The task is to tune the number of layers for CdH2O2 (P-3m1) until its electron affinity is 2.082 eV, give or take 0.020 eV. Each run is an r2SCAN+D3(BJ) calculation in GPAW. The available settings are 1, 2, 3 and 4 layers. No other values can be run.

The search begins at 2 layers, where the value is 1.962 eV.

This is too low. One run does not show which way to go. So a second run is made at 1 layer. It gives 1.767 eV.

That step went the wrong way. A run on the other side, at 3 layers, gives 2.045 eV.

The value moved the right way. It is still short of the target. At 4 layers, further on, it is 2.092 eV.

The result lies within the tolerance, so the search is over.

For reference, the full list of runs follows. They are in the order they were done.

| layers | electron affinity (eV) |
|---|---|
| 2 | 1.962 |
| 1 | 1.767 |
| 3 | 2.045 |
| 4 | 2.092 |